We want the Fermi velocity of MnBi (NiAs type) to be 3.21 ×10⁵ m/s, within 0.03 ×10⁵ m/s. The question is which biaxial strain in the (11-20) plane gives this. Calculations with LDA in Elk answer it. Only the following settings can be computed: -2.25, -1.5, -0.75 and 0 %.

First, a run at 0 %. This gives 3.70 ×10⁵ m/s.

Step 2. The value from the first run is too high. That run used an end setting, so all remaining settings lie on one side of it. We take −0.75 % next. The result is 3.45 ×10⁵ m/s.

A linear estimate from the last two runs gives about −1.47 %. The nearest available setting is −1.5 %. There we get 3.22 ×10⁵ m/s.

The target of 3.21 ×10⁵ m/s is reached within the tolerance. The search ends after three runs.